Matching a wanted maximum atomic spin moment within a set of films that contain nickel

We search among 12 films that contain nickel for one with a maximum atomic spin moment of 2.7 μB. A difference of 0.1 μB is allowed. Each candidate is calculated in turn with PBE in GPAW 26.7.0. The structures used here come from an earlier relaxation with PBEsol. Earlier calculations give the density of states near the Fermi level of each candidate. The table below lists them.

```
candidate       crystal structure                     film  DOS within 0.2 eV of the Fermi level (states/eV per atom)
NiPt2(0001)                     –  13 Å, Pt at the surface                                                       1.46
CoNi(0001)                      –   8 Å, Ni at the surface                                                       1.05
HfCoNiSi2(100)              I-4m2                    5.5 Å                                                       0.94
Ni3AuPd2(100)                   –  13 Å, Au at the surface                                                       1.38
Ni2Pt(110)                      –   7 Å, Pt at the surface                                                       1.67
NiPdPt3(100)                    –   8 Å, Ni at the surface                                                       1.70
FeNi(101)                  P4/mmm                   12.1 Å                                                       0.79
NiPd(100)                       –  13 Å, Pd at the surface                                                       1.54
NiPt2Ir(010)                    –   8 Å, Ni at the surface                                                       1.43
Fe3Ni5Pt2(101)                  –  10 Å, Pt at the surface                                                       0.83
Fe2Ni3Ru(110)                   –  10 Å, Ru at the surface                                                       1.14
FeNiPt2(110)                    –   8 Å, Ni at the surface                                                       0.85
```

Earlier results hold a useful hint for films that contain nickel. Those with a higher density of states near the Fermi level tend to have a smaller maximum atomic spin moment. So the density of states near the Fermi level guides the search.

We start with Fe2Ni3Ru(110). The result is 2.5 μB.

Too low. We need a lower density of states near the Fermi level, so we take CoNi(0001) (1.05 states/eV per atom). It gives 1.7 μB.

Against the rule of thumb, CoNi(0001) takes us away from the target. The density of states near the Fermi level is not the only factor. The search continues. With the value too low, FeNi(101) is tried next for its lower density of states near the Fermi level of 0.79 states/eV per atom. Result: 2.7 μB.

It is within the tolerance, so the search ends with this crystal.